Goal: find the strain along [001] under uniaxial stress at which TiN (rock salt) has a mean nearest-neighbour distance of 2.113 Å, give or take 0.001 Å. Method: MACE-MPA-0 in MACE 0.3.16. Calculations were possible at 0, +1.2, +2.4 and +3.6 %, and at no other settings.

Starting at 0 % gives 2.120 Å.

The value from the first run is too high, and that run used the end setting of the range. So the only settings worth trying are on the opposite side. With +2.4 % the result is 2.113 Å. Close enough to the target of 2.113 Å. Done after two runs.